Using PET-OMAD-S+D3(BJ) in UPET, we calculate the elastic constant C11 of 12 crystals that contain selenium one at a time until one reaches 100 GPa, within 2 GPa. As a starting point, the following table gives the volume per atom of each candidate, taken from earlier calculations.

| candidate | volume per atom (Å³) |
|---|---|
| MgZnSe2 (P3m1) | 23.44 |
| InAs3Se3S3 (R3m) | 20.46 |
| Al2SeS (P-6m2) | 21.84 |
| LiGaSe2 (P-3m1) | 18.01 |
| RbMg2AsSe (I-4m2) | 30.65 |
| Cd6SeS5 (P-4m2) | 24.54 |
| ScAsTe2Se (R3m) | 24.20 |
| Zn5Te3Se2 (I-4m2) | 24.80 |
| Be3CdSe3S (R3m) | 18.17 |
| Mg2SeS (P-4m2) | 23.52 |
| Mg2ZnCdSe4 (P3m1) | 24.83 |
| Al4Se3S (P3m1) | 22.53 |

Among crystals that contain selenium, a larger volume per atom has mostly gone together with a lower elastic constant C11 in earlier results, and the search makes use of this.

We begin with RbMg2AsSe, for which the calculation gives 40 GPa. Being below the target, this result leads us to Al2SeS, which has a smaller volume per atom of 21.84 Å³. The calculation returns 101 GPa. The search thus ends with this crystal, which matches the target of 100 GPa within the tolerance. In total it took two runs.